At which thickness of a film with (010) faces does the minimum direct gap of ZrO2 (P2_1/c) reach 2.484 eV? A deviation of 0.004 eV is allowed. The runs use r2SCAN in the unnamed plane-wave code. The settings at which a calculation may be performed are restricted to 5.2, 7.9, 10.5 and 13.1 Å.

The first run is at 7.9 Å. It gives 2.547 eV. The value is above the target. The direction is not yet known. A second run at 10.5 Å gives 2.486 eV. This result is within the tolerance. In total the search used two runs.